# Pressure as a means of setting the lattice parameter a of AlIn2SbAs2 (P3m1)

Using GPAW with PBEsol, we determine the pressure at which the lattice parameter a of AlIn2SbAs2 (P3m1) comes to 4.1751 Å, allowing a tolerance of 0.0060 Å. Runs are limited to 0, 2, 4 and 6 GPa, and no intermediate settings are available.

At 0 GPa, the starting point, the result is 4.3033 Å. So far the value is too high. It is known that pressure usually shortens the lattice parameters. The search therefore moves to 4 GPa, which gives 4.2111 Å. From the last two runs, a linear estimate puts the target at roughly 5.6 GPa. The run at 6 GPa, the nearest available setting, gives 4.1737 Å. This lies within the tolerance, and the search is complete after three runs in total.